Screening crystals that contain tantalum for a chosen density

The task is to find which of 12 crystals that contain tantalum reaches a density of 13.0 g/cm³ ±0.4 g/cm³. Candidates are run one by one with LDA in VASP 6.6.1.

Each candidate's mean atomic mass is known in advance:

| candidate | structure | mean atomic mass (u) |
|---|---|---|
| Ta3W5 | Pmmm | 182.76 |
| TaNbSi | P3m1 | 100.65 |
| ZrTaC2 | P-3m1 | 74.05 |
| CaTaNb2O6 | Amm2 | 50.28 |
| LaTaO4 | Cmc2_1 | 63.98 |
| Rb3TaO8 | I-42m | 47.11 |
| LaTaO4 | P2_1/c | 63.98 |
| TaCo2Ag | P4/mmm | 101.67 |
| TaV2W3 | Cmmm | 139.06 |
| TaAlSi2O8 | I-4m2 | 32.67 |
| Li2TaSbN4 | C2/m | 46.58 |
| TaNb3Co12 | R-3m | 72.93 |

The choice uses a trend from earlier results for crystals that contain tantalum: where the mean atomic mass is higher, the density is mostly higher too.

Rb3TaO8 goes first and gives a density of 5.1 g/cm³.

Too low. A higher mean atomic mass should help, so the next candidate is TaV2W3, with a mean atomic mass of 139.06 u. It gives 15.6 g/cm³.

Joining the last two results by a straight line, the target falls at a mean atomic mass of about 116.29 u. Next is TaCo2Ag, at 101.67 u: 13.2 g/cm³.

It matches 13.0 g/cm³, which ends the search after three runs.